The aim here is to find the strain along [100] under uniaxial stress at which Al2GaPN2 (P2_1) has a volume per atom of 13.393 Å³, within 0.010 Å³. The calculations use PET-OMAD-S in UPET 0.3.1. Runs exist for 0, +1, +2 and +3 % and for no other settings.

The search begins at 0 %, with a result of 13.301 Å³.

So far the result is too low. We know that stretching a crystal usually gives it more volume, so the search moves to +2 %. That run gives 13.422 Å³.

The target lies between the results at 0 % and +2 %, so the next run is at +1 %, in between. It gives 13.360 Å³.

The search ends without a match. The target of 13.393 Å³ falls between the results for +1 % and +2 %, two neighbouring settings, and neither comes close enough. The nearest is +2 % at 13.422 Å³, and a linear estimate puts the target at about +1.5 %.